Crystals of space group P2: looking for a chosen minimum direct gap

Using PBEsol in VASP, we go through 15 crystals of space group P2 one by one, looking for a minimum direct gap of 3.503 eV within 0.100 eV. From earlier calculations, the formation energy is already known for every candidate:

| candidate | formation energy (eV/atom) |
|---|---|
| Mg5ZnSeS5 | -1.269 |
| LuTa2InO8 | -2.871 |
| YTaNbAlO8 | -3.088 |
| ZrSn3O8 | -2.189 |
| TaVAl2O8 | -2.838 |
| TiSi3Sn2O12 | -2.395 |
| ZnHgS2 | -0.358 |
| TiSn3O8 | -2.094 |
| Zr2HfTiO8 | -3.444 |
| HfSiGeSnO8 | -2.462 |
| Hf3SnO8 | -3.165 |
| HfSiGeO6 | -2.616 |
| HfSn3O8 | -2.224 |
| Zr3HfO8 | -3.548 |
| Si2GeSnSe8 | -0.297 |

Among crystals of space group P2, a higher formation energy has mostly gone with a smaller minimum direct gap in earlier results. We use that to guide the choice.

Our first calculation is for ZnHgS2 and gives 0.546 eV.

Below the target. YTaNbAlO8 has a lower formation energy, -3.088 eV/atom, and gives 3.565 eV.

That fits the target of 3.503 eV, so this crystal is the answer.